Which of 10 crystals of space group Cm has a volume per atom of 24.232 Å³, within 0.900 Å³? Candidates are calculated one at a time with PBE in VASP.

Known mean atomic mass for all candidates:

| candidate | mean atomic mass (u) |
|---|---|
| MgZnH3F | 19 |
| Mg2Hg2Te3Se | 114 |
| YGa3N4 | 44 |
| Sc3Al3Ga2N8 | 29 |
| ZnCdHg3Te4Se | 137 |
| Tl3Se2SN | 117 |
| AlIn2SbAs2 | 88 |
| Ga4SbAs5 | 78 |
| Zn4TeSeS2 | 67 |
| Al5Ga3As7P | 56 |

For crystals of space group Cm, the volume per atom is mostly larger where the mean atomic mass is higher, according to earlier results. The next candidate is chosen on this basis.

1. Starting with Mg2Hg2Te3Se, the result is 33.743 Å³.
2. This is too high, so the next candidate has a lower mean atomic mass: Zn4TeSeS2, with 67 u. It gives 23.166 Å³.
3. The linear estimate from the last two results is a mean atomic mass of about 72 u. The closest candidate left is Ga4SbAs5, at 78 u, which gives 24.753 Å³.

With this crystal the target 24.232 Å³ is met, and the search ends after three runs.